This search uses HSE06@PBE in GPAW to find out at which strain along [001] under uniaxial stress the band gap of SnO2 (rutile) comes to 2.66 eV, within 0.01 eV. The structures used here had been relaxed beforehand with a different method, PBEsol. For this, the options are -2, -1, 0, +1 and +2 %, with nothing outside that list.

At 0 %, the first result is 2.72 eV. The value is too high so far. One run is not enough to tell which direction helps, so we try +2 % next, which gives 2.58 eV. Drawing a straight line through the last two results puts the target near +0.9 %. We run the nearest available setting, +1 %, and get 2.65 eV. This result is within tolerance, and the search is done.